# Matching a target minimum direct gap within crystals that contain aluminium

Using PBE in VASP, I calculate the minimum direct gap of 11 crystals that contain aluminium one at a time until one reaches 2.65 eV within 0.06 eV. Earlier calculations provide the volume per atom for all candidates, as follows.

```json
[
  {"candidate": "AlGaAg2O4 (P-3m1)", "volume per atom (Å³)": 11.93},
  {"candidate": "Al2GaInN4 (P-42m)", "volume per atom (Å³)": 12.14},
  {"candidate": "AlGa2TlP4 (Pm)", "volume per atom (Å³)": 22.51},
  {"candidate": "Sc2Al3GaN6 (P4mm)", "volume per atom (Å³)": 9.85},
  {"candidate": "Ga3AlAs4 (Pmm2)", "volume per atom (Å³)": 23.70},
  {"candidate": "Al2SbP (R3m)", "volume per atom (Å³)": 25.27},
  {"candidate": "YAl5N6 (P3m1)", "volume per atom (Å³)": 11.75},
  {"candidate": "Al5In2As5P2 (R3m)", "volume per atom (Å³)": 24.32},
  {"candidate": "Al4AsP3 (P-4m2)", "volume per atom (Å³)": 21.50},
  {"candidate": "AlInS3 (R32)", "volume per atom (Å³)": 20.13},
  {"candidate": "Y6AlGaN8 (C2/m)", "volume per atom (Å³)": 13.32}
]
```

The choice follows what earlier results show for crystals that contain aluminium, namely that the minimum direct gap tends to fall as the volume per atom rises. I start with Al2GaInN4, which gives 1.77 eV. The result is below the target. Next is YAl5N6, with a smaller volume per atom of 11.75 Å³, which gives 2.66 eV. This is the crystal I was looking for, so the search ends here.